Picking a crystal with a set volume per atom from crystals that contain molybdenum

This brief searches 8 crystals that contain molybdenum for one whose volume per atom is 16.2 Å³, to within 0.1 Å³. Each candidate is calculated in turn with r2SCAN, using the unnamed code.

Each candidate is listed here with its mean atomic mass, which needs no new calculation.

\begin{tabular}{lr}
\hline
candidate & mean atomic mass (u) \\
\hline
NbCoMo (Ima2) & 83 \\
TaMo3 (P4/mmm) & 117 \\
Mo6SbS8 (R-3) & 64 \\
Al2RhMo (P4/mmm) & 63 \\
TaAlMoC (P6\_3mc) & 79 \\
Al2Ru3Mo3 (R32) & 81 \\
Ti2NbMo3N6 (P3m1) & 47 \\
TaW5Mo2 (I4/mmm) & 162 \\
\hline
\end{tabular}

For crystals that contain molybdenum, earlier results suggest that the mean atomic mass and the volume per atom tend to rise together. Candidates with a higher mean atomic mass are therefore expected to have a larger volume per atom.

The search begins with NbCoMo. Its volume per atom is 14.6 Å³.

Since the value is too low, we turn to TaMo3, with a higher mean atomic mass of 117 u. The result is 16.2 Å³.

This is the crystal that was sought, and no further candidates need to be checked.